**Which of the crystals that contain mercury has the wanted minimum direct gap?**

This search looks among 12 crystals that contain mercury for a minimum direct gap of 2.27 eV within 0.06 eV. Candidates are taken one by one, and each is calculated with rev-vdW-DF2 in VASP.

From earlier calculations we already know the volume per atom of every candidate, as the following table shows.

```
candidate  structure  volume per atom (Å³)
Hg2MoO4       P2_1/c                  18.1
HgPbSeS         P3m1                  32.8
HgTe          P3_221                  31.3
HgBr2       P4_2/nmc                  33.2
Hg2WO4          C2/c                  16.5
Cd3HgS4           Cm                  25.8
HgO             Pnma                  16.7
MgHgO2          R-3m                  13.6
ZnHgSe2        P-3m1                  26.2
HgSe            Pnma                  27.2
MgHgS2           R3m                  22.0
HgWSO6       P-42_1m                  13.9
```

For crystals that contain mercury, earlier results suggest that the minimum direct gap is mostly smaller where the volume per atom is larger. We use this as a guide.

1. We start with Cd3HgS4, which gives 0.52 eV.
2. This is too low, so we move to a crystal with a smaller volume per atom: MgHgO2, with 13.6 Å³. It gives 2.28 eV.

This crystal meets the target within the tolerance, and no further candidates need to be checked.